# TaVN2 (P-6m2): setting the density of states near the Fermi level by changing the thickness of a film with (11-20) faces

For TaVN2 (P-6m2), the thickness of a film with (11-20) faces is changed until the density of states near the Fermi level is 0.74 states/eV per atom, within 0.02 states/eV per atom. All runs are done with PBE in VASP. Only the values 4.3, 5.7, 7.2 and 8.6 Å can be sampled in the calculations.

The search begins at 4.3 Å, which gives 1.03 states/eV per atom.

Run one used the outermost setting, and the value came out too high. The remaining settings are all on one side. The search moved to 7.2 Å. This run gave 0.68 states/eV per atom.

The target lies between the results at 4.3 Å and 7.2 Å. The next run is at 5.7 Å, between the two. It gives 0.75 states/eV per atom.

The result is within the tolerance, so the search stops. In total we made three runs.